Finding the strain along [110] under uniaxial stress at which AlP (zinc blende) reaches a given volume per atom

To find the strain along [110] under uniaxial stress that gives AlP (zinc blende) a volume per atom of 20.67 Å³ within 0.02 Å³, I ran r2SCAN calculations in VASP. Settings other than -1, 0, +1 and +2 % cannot be run.

Run one, at 0 %: 20.49 Å³. The value so far is too low. Since stretching a crystal usually gives it more volume, the next run was +1 %, which gave 20.59 Å³.

The last two runs give a linear estimate of about +1.8 %. The next run is at +2 %, the nearest setting, and gives 20.68 Å³. That is close enough to 20.67 Å³, so no further runs are needed.